### Selecting one of the crystals of space group P6/mmm by its formation energy

Among 10 crystals of space group P6/mmm, we seek one whose formation energy is −0.649 eV/atom, to within 0.030 eV/atom. Each candidate is calculated in turn with revTPSS, using VASP. The table below lists the mean nearest-neighbour distance of the candidates, as obtained in earlier calculations.

| candidate | mean nearest-neighbour distance (Å) |
|---|---|
| ScGa2 | 2.6232 |
| LaZn3Si2 | 2.6462 |
| LaIr3Si2 | 2.5748 |
| ScAl2 | 2.7215 |
| LaRu3Si2 | 2.5570 |
| LaIr5 | 2.7108 |
| LaPd5 | 2.7376 |
| CdBi2 | 3.2232 |
| LaCu5 | 2.5728 |
| ScB2 | 2.0470 |

Earlier results for crystals of space group P6/mmm show that those with a larger mean nearest-neighbour distance mostly have a higher formation energy as well. This guides the choice of the next candidate.

For CdBi2, the first candidate, the formation energy is found to be 0.087 eV/atom. This is too high, so a crystal with a smaller mean nearest-neighbour distance is taken next: ScGa2, with a mean nearest-neighbour distance of 2.6232 Å. It gives −0.650 eV/atom. This crystal is therefore the one sought, and the search ends here.